Which share of Hf replaced by V gives HfB2 (P6/mmm) a longitudinal speed of sound of 7.77 km/s, to within 0.20 km/s? PBEsol runs in VASP settle this. The accessible settings are limited to 0, 33.3, 66.7 and 100 %.

Starting at 66.7 %, the result is 8.83 km/s. The value is above the target, but one run cannot show the direction. At 0 % the result is 7.28 km/s. By a straight line through the last two points, the target lies at about 21 %. 33.3 % is nearest and gives 7.83 km/s. That is within the tolerance. The search stops here, after three runs.